## Target formation energy within a set of crystals that contain vanadium

Using the unnamed code with HSE06, the formation energy is calculated for candidates from 8 crystals that contain vanadium, one at a time, until one reaches -0.265 eV/atom within 0.020 eV/atom.

The candidates and their volume per atom, as obtained in earlier calculations, are tabulated below.

```json
[
  {"candidate": "V3Ni", "structure": "Pm-3n", "volume per atom (Å³)": 12.3},
  {"candidate": "ZrTaV4", "structure": "Pmma", "volume per atom (Å³)": 15.6},
  {"candidate": "VMo7", "structure": "P4/mmm", "volume per atom (Å³)": 15.1},
  {"candidate": "Nb4VC2N3", "structure": "P-6m2", "volume per atom (Å³)": 10.5},
  {"candidate": "V2FeMo", "structure": "Heusler", "volume per atom (Å³)": 12.7},
  {"candidate": "ZrV2", "structure": "cubic Laves", "volume per atom (Å³)": 16.1},
  {"candidate": "V6SnSb", "structure": "Pm-3", "volume per atom (Å³)": 14.6},
  {"candidate": "V5Ru", "structure": "Cmmm", "volume per atom (Å³)": 12.9}
]
```

For crystals that contain vanadium, previous results indicate that the formation energy is mostly higher where the volume per atom is larger, and the search makes use of this.

Starting with ZrV2 gives a formation energy of 0.118 eV/atom. The result lies above the target. The next choice, V6SnSb, has a smaller volume per atom of 14.6 Å³ and gives -0.264 eV/atom. This is the crystal that was sought, and the search ends here.